This section shows how to search a set of 12 crystals of two elements for a maximum zone-centre phonon frequency without LO shift of 565.97 cm⁻¹, within 20.00 cm⁻¹. The maximum zone-centre phonon frequency without LO shift of each candidate is calculated in turn with LDA in VASP. The following table gives the volume per atom for every candidate. These values were obtained in earlier calculations.

| candidate | volume per atom (Å³) |
|---|---|
| Al3Mo (I4/mmm) | 14.6 |
| TiTa (Cmmm) | 16.5 |
| HfO2 (P4_2/nmc) | 10.5 |
| TiMo2 (CdI2 type) | 15.0 |
| PbTe (rock salt) | 32.7 |
| Mn4N (P-43m) | 9.9 |
| TiGe (P6_3/mmc) | 20.3 |
| Al2Cd (CdI2 type) | 17.7 |
| NiSn (NiAs type) | 16.3 |
| LiF (wurtzite) | 9.3 |
| ZrTe2 (CdI2 type) | 27.7 |
| CdO (P4_2/mnm) | 16.4 |

It helps to know a trend seen in earlier results for crystals of two elements: a larger volume per atom usually comes with a lower maximum zone-centre phonon frequency without LO shift. We rely on this trend when picking candidates.

To begin with, we calculate TiTa and find a maximum zone-centre phonon frequency without LO shift of 166.97 cm⁻¹. This is too low, so we next choose a crystal with a smaller volume per atom: LiF, whose volume per atom is 9.3 Å³. It gives 554.76 cm⁻¹. This meets the target: LiF gives 554.76 cm⁻¹. The search required two runs.